A worked example: biaxial strain in the (010) plane and the strain normal to the plane of Mg2Zn3O5 (Imm2)

Our question: at what biaxial strain in the (010) plane does the strain normal to the plane of Mg2Zn3O5 (Imm2) reach −2.2 %, within 0.3 %? We answer it with SevenNet-0 calculations in SevenNet. Keep in mind that we cannot pick any setting we like. Runs exist for -3, -1.5, +1.5 and +3 % and nothing else.

We begin with a run at +1.5 %. It returns −1.2 %. So far the value is too high. Since a crystal that is stretched in a plane usually gets thinner across it, the search moves to +3 %. That run gives −2.3 %. The result lies within the tolerance. The search is over after two runs.